At which pressure does the density of LaYAl2O6 (P4/mmm) come to 6.58 g/cm³, within 0.03 g/cm³? This question is answered here with PBEsol calculations in VASP 6.6.1. Only the settings 0, 5, 10 and 20 GPa were available for the runs.

I started with a run at 0 GPa, which gives 6.07 g/cm³. Physics gives a clear hint here: pressure raises the density. With the value too low, the next setting to try was 10 GPa, and it produced 6.34 g/cm³. A linear estimate from the last two runs puts the target near 18.9 GPa, so I chose the nearest available setting, 20 GPa, where the result is 6.57 g/cm³. This is close enough to the target of 6.58 g/cm³, so the search ended after three runs.

The table below lists all of the runs described above, in the order in which they were carried out.

| pressure (GPa) | density (g/cm³) |
|---|---|
| 0 | 6.07 |
| 10 | 6.34 |
| 20 | 6.57 |